The question for this part of the work was at what share of N replaced by As the lattice parameter a of InN (zinc blende) comes to 5.59 Å, within 0.06 Å. We answered it with r2SCAN calculations in VASP 6.6.1. Only the settings 0, 25, 50, 75 and 100 % were available for runs, and no values between them have been computed.

At 100 %, the first calculation returned 6.11 Å. After the first run, made at an extreme of the range, came out too high, the direction of the search was fixed, and the following run at 50 % produced 5.55 Å. The result matches the target of 5.59 Å within the tolerance, and with two runs made the search was finished. Interpolating between the runs, we estimate that exactly 5.59 Å would be reached at about 53.6 %.